Calculations with PBE, performed in the unnamed code, are used to determine the isotropic strain at which the shortest interatomic distance of TiC (rock salt) equals 2.275 Å to within 0.005 Å. Calculations are available only at the following settings: 0, +1.67, +4.47 and +5.07 %.

The first run, at 0 %, gives 2.167 Å. The result up to this point is too low. Given that stretching the lattice lengthens the bonds, the setting +1.67 % is examined next. It gives 2.203 Å. A linear estimate from the last two runs places the target near +5.01 %. The closest setting available is +5.07 %, which yields 2.276 Å. This is within the tolerance around the target, and no further runs are needed. The search required three runs in total.

The runs described above are listed below in the order in which they were carried out.

```
strain (%),shortest distance (Å)
0,2.167
1.67,2.203
5.07,2.276
```